The aim is to identify, among 15 crystals that contain sulfur, a crystal whose volume per atom is 13.8 Å³ within 0.5 Å³. Candidates are calculated sequentially with LDA, using VASP 6.6.1.

Known values of the mean atomic mass are available for all candidates and are given in the following table.

```
candidate,mean atomic mass (u)
Zn2SeS (R3m),60.45
Li2S3N2O3 (C2),18.61
MoSeS (R3m),68.99
MgS (rock salt),28.18
Lu2ScGaS6 (P-6m2),65.70
MgMn2S4 (spinel),37.49
Zn2AlAgS4 (I-42m),49.23
Cu2ZnSnS4 (I-4),54.93
ZrMoS4 (P-6m2),52.57
Cu3AsSe3S (R3m),66.82
BaS2 (C2/c),67.15
Cd3TeS2 (I4/mmm),88.16
MgZn3CdS5 (R3m),49.32
CdPbSeS (P-6m2),107.66
Cs2Zn3SN2 (P6/mmm),65.25
```

Within crystals that contain sulfur, earlier results associate a higher mean atomic mass mostly with a larger volume per atom, which guides the choice.

CdPbSeS is calculated first. Its volume per atom is 30.9 Å³.

Since the value exceeds the target, the search moves to a lower mean atomic mass and takes MgS (28.18 u). Its result is 16.9 Å³.

With the value too high, the next choice is Li2S3N2O3, whose mean atomic mass of 18.61 u is lower. The calculation gives 12.5 Å³.

The mean atomic mass of the wanted crystal is expected to lie between 18.61 u and 28.18 u, according to the results to date and the rule that guided the search. No untried candidate falls within these bounds, so the search ends here. The closest value, 12.5 Å³, was obtained for Li2S3N2O3.